This memo describes a search among 10 crystals of four elements for a crystal whose shear modulus is 67.76 GPa, within 3.00 GPa. Each candidate is calculated in turn with PBEsol in VASP. The table below lists the mean nearest-neighbour distance of every candidate, taken from earlier calculations.

```
candidate,structure,mean nearest-neighbour distance (Å)
AuPdSnSb,P3m1,2.7522
Ba2NaClO6,Fm-3m,1.9918
Sc2CuAgS4,I-42m,2.3510
YSc2InN4,P2/m,2.2744
Zn2InPN4,I-4,1.8174
MgZnCd2S4,P3m1,2.4206
BaCa2AsP,P4mm,2.8427
TaAlCuPt,F-43m,2.6792
Zn2GeSnO6,C2/m,1.9152
MgSc4ZnSe8,F-43m,2.5476
```

Since earlier results for crystals of four elements mostly pair a larger mean nearest-neighbour distance with a lower shear modulus, the mean nearest-neighbour distance of each candidate serves as a guide to its shear modulus. A first calculation for AuPdSnSb gives a shear modulus of 29.85 GPa. The result is below the target. We therefore move to a crystal with a smaller mean nearest-neighbour distance, namely MgZnCd2S4 (2.4206 Å), which gives 19.50 GPa. With MgZnCd2S4, the value moved away from the target despite the rule of thumb, so the mean nearest-neighbour distance is not the whole story. The search carries on from here. Since the value is too low, the next choice is Ba2NaClO6, with a smaller mean nearest-neighbour distance of 1.9918 Å. The result is 54.29 GPa. A linear estimate puts the target at a mean nearest-neighbour distance of about 1.8258 Å. Of the remaining crystals, Zn2InPN4 comes closest with 1.8174 Å, and its calculation gives 84.15 GPa. A straight line through the last two results puts the target at a mean nearest-neighbour distance of about 1.9131 Å. Of the candidates left, Zn2GeSnO6 comes nearest, at 1.9152 Å, and it gives 69.72 GPa. The search ends with Zn2GeSnO6, whose value of 69.72 GPa meets the target after five runs.